# Screening crystals that contain arsenic by elastic constant C11

Calculations with MACE-MPA-0 in MACE search 16 crystals that contain arsenic for an elastic constant C11 of 114.34 GPa, within 8.00 GPa, one candidate at a time.

Earlier calculations give the formation energy of each candidate, as the table below lists.

| candidate | structure | formation energy (eV/atom) |
|---|---|---|
| CaHfAs2 | R-3m | -1.144 |
| AlIn5As2P4 | P3m1 | -0.274 |
| Al5InAsN5 | P3m1 | -0.921 |
| YAsO3 | R3m | -2.548 |
| Nb6As5P | P-62m | -0.727 |
| ScIr6AsP3 | P-6 | -0.515 |
| KFe2BiAs | I4mm | -0.067 |
| InBAsN | P3m1 | -0.036 |
| Ga2AgAsSe2 | I-4m2 | -0.402 |
| MgSiAs2 | P3m1 | -0.160 |
| NbPbAsO6 | P312 | -1.916 |
| Ga2AsP | R3m | -0.386 |
| Al3As2P | P3m1 | -0.524 |
| Sc2AsSe | R-3m | -1.541 |
| Ca3TaAs2C | P-6m2 | -0.318 |
| In5As2P2N | R3m | -0.073 |

Earlier results for crystals that contain arsenic show that those with a higher formation energy mostly have a lower elastic constant C11, and this guides the choice of the next candidate.

The first candidate is NbPbAsO6, and its elastic constant C11 is 200.17 GPa. That is too high, so the next candidate has a higher formation energy: CaHfAs2, at -1.144 eV/atom. It gives 136.23 GPa. The last two results, joined by a straight line, reach the target at a formation energy of about -0.880 eV/atom. Next comes Al5InAsN5, the closest left at -0.921 eV/atom, which gives 215.86 GPa. Contrary to the rule of thumb, Al5InAsN5 takes the result further from the target. The formation energy evidently does not decide everything, and we continue. Since the value is too high, the search moves to InBAsN, whose formation energy is higher at -0.036 eV/atom. Its result is 111.54 GPa. The search therefore ends with this crystal, after four runs.